The question here is at which strain along [0001] under uniaxial stress the volume per atom of AlGaAsN (R3m) reaches 16.589 Å³, within 0.008 Å³. I answered it with PBE calculations in VASP 6.6.1. I could run the calculations only at the following settings: -1, -0.5, 0, +0.5 and +1 %.

At +1 %, the first calculation yielded 16.668 Å³.
It is known that stretching a crystal usually gives it more volume. Because the current value was too high, this pointed to +0.5 % as the next setting, and the run there gave 16.628 Å³.
According to a linear estimate, the target lies at about +0.01 %. The run at 0 %, as close to this as the settings allow, gave 16.585 Å³.
This is within the tolerance, so the search ended there after three runs.